This part of the data set looks for a crystal among 8 crystals of space group P6_3/mmc whose quasiparticle mass enhancement is 1.173, to within 0.020. Candidates are calculated one after the other with PBEsol+DMFT in w2dynamics 1.1.5 on the bands of Quantum ESPRESSO 7.5. Structural relaxation was done in a separate, earlier step with r2SCAN+D3(BJ), and the values here were computed on the resulting structures. The calculations assume a paramagnet at 600 K. The table below shows the maximum instantaneous d-shell moment of every candidate, as known from earlier calculations.

```
candidate  max. instantaneous moment of a d shell (μB)
TiTe2                                             1.52
TiS2                                              1.45
TiSe2                                             1.47
VSe2                                              1.87
NbSe2                                             1.71
NbS2                                              1.69
VS2                                               1.81
VTe2                                              2.01
```

Among crystals of space group P6_3/mmc, earlier results indicate that a larger maximum instantaneous d-shell moment mostly goes with a larger quasiparticle mass enhancement, so the search was steered by the maximum instantaneous d-shell moment of each candidate.

Calculating VS2 first yields a quasiparticle mass enhancement of 1.499.

Since the value lies above the target, the search moves to a smaller maximum instantaneous d-shell moment and takes TiTe2 (1.52 μB), which yields 1.126.

The result is too low. A crystal with a larger maximum instantaneous d-shell moment is chosen next, namely NbS2, with 1.69 μB, and the calculation gives 1.169.

With this the search ended, since this crystal meets the target of 1.173, after three runs in total.